CrPtO2 (C2/m): determination of the biaxial strain in the (010) plane that yields a specified strain normal to the plane

Calculations with PBEsol in the unnamed code were used to establish at which biaxial strain in the (010) plane the strain normal to the plane of CrPtO2 (C2/m) comes to −0.8 %, with a tolerance of 0.2 %. No settings other than -2, -1, +1 and +2 % are accessible in the calculations.

At −2 %, the first calculation yielded 2.2 %.
Because a crystal that is stretched in a plane usually gets thinner across it, a result that is too high indicates on which side the next setting lies. +1 % was therefore run, giving −0.9 %.
This lies within the tolerance, and the search was completed.
An exact value of −0.8 % would be expected at approximately +0.90 %, by interpolation between the runs.